Calculations with PBEsol in SIESTA 5.4.2 are used to find the pressure that brings the lattice parameter a of LaFeAsO (P4/nmm) to 3.9515 Å, within 0.0040 Å. Calculations are available only at the following settings: 0, 4, 8, 12 and 16 GPa.

The search begins at 0 GPa, with a result of 3.9816 Å. It is known that pressure usually shortens the lattice parameters. As the value is too high, the search moves to 8 GPa and obtains 3.9289 Å. By a linear estimate, the target lies at about 4.6 GPa. The next run uses the nearest available setting, 4 GPa, and gives 3.9494 Å. The target of 3.9515 Å is thus met within the tolerance, and the search stops here.